We asked at which biaxial strain in the (001) plane the minimum optical phonon frequency of AlNi (CsCl type) reaches 307.0 cm⁻¹, to within 0.6 cm⁻¹, and answered this with PBEsol calculations in Quantum ESPRESSO 7.5. The setting can take only the values -1.5, -0.75, +0.75 and +1.5 %, and no other values were available for the calculations.

At +1.5 %, the first calculation yields 294.0 cm⁻¹. Because the first run was made at an extreme setting and its value came out too low, the search can move in one direction only. With +0.75 %, the result is 299.3 cm⁻¹. Fitting a straight line to the last two points gives an estimate of about -0.34 %. The next run is at the nearest available setting, -0.75 %, and gives 307.2 cm⁻¹. This is within the tolerance, so the search is complete.